On the choice of biaxial strain in the (100) plane that gives W4Se5S3 (Cm) a desired mean nearest-neighbour distance

This section follows a search for the biaxial strain in the (100) plane that gives W4Se5S3 (Cm) a mean nearest-neighbour distance of 2.4589 Å, within 0.0010 Å, the mean nearest-neighbour distance being calculated with PBE+D3(BJ) in the unnamed plane-wave code. Only the settings -3.6, -2.4, -1.2 and 0 % are open to calculation, which means that the value in question has to be located within this fixed set.

A first calculation at -1.2 % yields 2.4512 Å.

It is known that stretching a crystal usually moves its atoms apart. With the current value too low, this fixes the side on which the search must continue, and the run with 0 % returned 2.4583 Å.

This lies within the tolerance, and the search ends here.